# Target formation energy among crystals of space group Pmmm

A formation energy of -0.57 eV/atom, within 0.10 eV/atom, is looked for among 11 crystals of space group Pmmm. Candidates are calculated singly with r2SCAN in GPAW. The mean atomic mass is already known for each candidate and is listed below.

```
candidate      mean atomic mass (u)
TiNbAl2Co2Pt2                    88
CoPd3Si8                         50
In3Ag12Au                       115
BaSrTiNbO6                       46
CsGeI2Br                        108
Zr2SiGeTe8                      109
ZrTaSiGe                         93
Ta3W5                           183
Ti2TaNbO8                        41
Ta3Nb5                          126
Ti2AlCu                          47
```

Previous calculations on crystals of space group Pmmm mostly show a higher formation energy for those with a higher mean atomic mass. The search was guided accordingly.

Zr2SiGeTe8 is calculated first, and its formation energy comes out as -0.30 eV/atom. Too high a value is found, so the search moves to a lower mean atomic mass. For ZrTaSiGe, with 93 u, -0.34 eV/atom is obtained. The result is above the target. TiNbAl2Co2Pt2, whose mean atomic mass is lower (88 u), is calculated next, and -0.51 eV/atom is obtained. The target of -0.57 eV/atom is met within the tolerance, so this crystal is the one that was looked for.